Problem: find the pressure for which the calculated volume per atom of KLaZrTiO6 (P2/m) lies within 0.02 Å³ of 12.82 Å³. Method: PBE, in Quantum ESPRESSO. Only the following settings are available for runs: 0, 1.5, 3, 4.5 and 6 GPa.

At 0 GPa, the starting point, the result is 13.27 Å³. Here pressure lowers the volume per atom. With the value so far too high, that places the next run at 1.5 GPa, and the result there is 13.15 Å³.

From a straight line through the last two points we estimate 5.6 GPa. The closest setting available is 6 GPa, giving 12.81 Å³. Since this is within the tolerance, the search is finished after three runs.